This search asks which of 9 crystals of four elements reaches a minimum direct gap of 2.66 eV, with a tolerance of 0.10 eV. The calculations use CAM-B3LYP in VASP 6.6.1 and treat the candidates one by one. The geometry of each crystal was taken from a previous relaxation, which used r2SCAN as its method. We already know the mean atomic mass for all candidates, and it is listed below.

```
candidate     structure  mean atomic mass (u)
ZrHf2TiO8          C2/m                  52.0
Al5Ga3Sb4As4         Cm                  70.7
Al2InP2N           Imm2                  40.8
Cu2HgSnSe4        I-42m                  95.3
In3SbAsP             Cm                  95.4
GaInAg2S4         I-42m                  66.1
Cd3HgTe2Se2        P3m1                 118.9
AlGaPN           Pmc2_1                  35.4
Al4CdAs4S           R3m                  55.2
```

Earlier results for crystals of four elements show that those with a higher mean atomic mass mostly have a smaller minimum direct gap, and we can use this to guide our choice.

The first candidate is Al2InP2N, and the calculation gives a minimum direct gap of 4.60 eV. To bring the value down toward the target, we pick a crystal with a higher mean atomic mass, namely Al5Ga3Sb4As4 with 70.7 u. It yields 2.99 eV. This is too high, so we next try a crystal with a higher mean atomic mass: Cu2HgSnSe4, whose mean atomic mass is 95.3 u. It gives 2.59 eV. That is close enough to 2.66 eV, which makes this crystal the one we wanted. We needed three runs to find it.